### A crystal with the wanted mean nearest-neighbour distance among crystals of two elements

The aim is to find, among 15 crystals of two elements, one with a mean nearest-neighbour distance of 2.60 Å, within 0.04 Å. We calculate the mean nearest-neighbour distance for one candidate at a time with PET-OMat-S in UPET 0.3.1. The mean atomic mass is already known for every candidate and is listed below.

```
candidate,mean atomic mass (u)
ZrC (P6_3/mmc),51.6
MnCo7 (Cmm2),58.4
Cu2Pb (I4/mmm),111.4
Co4Rh (R-3m),67.7
Fe7Ni (P4/mmm),56.2
NbO (Pm-3m),54.5
TiP (P6_3/mmc),39.4
Ge2Sn3 (Cm),100.3
CaIn (CsCl type),77.4
TaCu (P4/mmm),122.2
Na3In (I4/mmm),45.9
Pd2Ge (P6_3/mmc),95.2
RhRu5 (P-6m2),101.4
Ta6Al7 (R-3m),98.0
Ta2W (I4/mmm),181.9
```

In earlier results for crystals of two elements, the ones with a higher mean atomic mass have mostly had a larger mean nearest-neighbour distance too. We use this to pick the next candidate.

1. The first candidate is Ta6Al7, with a mean nearest-neighbour distance of 2.65 Å.
2. Too high. We move to a lower mean atomic mass and try Pd2Ge (95.2 u), which gives 2.61 Å.

This crystal is the one we were after, and the search ends.